To see where the minimum direct gap of AuCl (single layer) comes to 2.337 eV within 0.004 eV, I varied the biaxial strain in its plane and calculated each case with PBE in VASP 6.6.1. Of all the settings, only -1, -0.5, 0, +0.5 and +1 % are open to me for runs.

The first calculation was at 0 %. It came out at 2.377 eV.

The value was above the target. Since a single run doesn't show the direction, I made a second one at +1 %, which gave 2.419 eV.

Following a straight line through the last two results, I expected the target near -0.95 %. So I tried -1 %, the nearest setting, and got 2.335 eV.

This is close enough to 2.337 eV, and the search ended with that run.